## Which pressure gives CdS (wurtzite) the wanted Poisson's ratio

Goal: a Poisson's ratio of 0.393 for CdS (wurtzite), within 0.003, by choice of pressure. The runs are done with PBEsol in VASP. The calculations can be set up for the following settings and no others: 0, 1.5, 3, 4.5 and 6 GPa.

Starting at 6 GPa gives 0.438. The first result, taken at an end of the range, was too high. This leaves only one direction open. Running with 3 GPa gives 0.409. A straight line through the last two points hits the target at about 1.3 GPa. At 1.5 GPa, the closest available, we obtain 0.391. This meets the target of 0.393 within the tolerance, and the search stops.